**HfTiNb2N4 (P2/m): volume per atom against strain along [010] under uniaxial stress**

Runs with PBEsol in VASP 6.6.1 are used to find the strain along [010] under uniaxial stress at which HfTiNb2N4 (P2/m) reaches a volume per atom of 10.35 Å³. A deviation of up to 0.01 Å³ is accepted. Runs are possible only at -2, -1, 0, +1 and +2 %.

At +1 %, the first run yields 10.47 Å³.

So far the result is too high. Since stretching a crystal usually gives it more volume, the next run uses -1 %. The result is 10.39 Å³.

A straight line through the last two runs reaches the target at about -2.0 %. The nearest available setting is -2 %. It gives 10.35 Å³.

The result lies within the tolerance. No further runs are needed.